The aim was to find the biaxial strain in the (001) plane that brings the minimum optical phonon frequency of ScAl2 (cubic Laves) to 140 cm⁻¹, within a tolerance of 1 cm⁻¹, on the basis of WC calculations carried out in SIESTA. Runs can be carried out only at 0, +1.5, +3 and +4.5 %, with no intermediate settings.

We began at 0 %, which yields 156 cm⁻¹. With the first run placed at one end of the range of settings and its result too high, all remaining candidates lie on a single side. Among them, +3 % comes next, and it gives 140 cm⁻¹. The result lies close enough to 140 cm⁻¹ to fall within the tolerance, and no further runs are needed.